At which share of K replaced by Na does the refractive index at 193 nm of KHS (Pmc2_1) reach 1.98, within 0.02? I answer this with PBEsol calculations in VASP 6.6.1. For this exercise, runs are possible at 0, 25, 75 and 100 % only.

I start at 100 % and get 2.26. My first run already used a setting at one end of the range, and its value came out too high. That leaves only settings on one side, so I try 75 % next. It gives 2.02. That step was in the right direction, though too small. At 0 %, further along, I get 1.84. With the target between the results at 0 % and 75 %, I go to 25 % next and obtain 1.98. That is close enough to 1.98, and the search ends.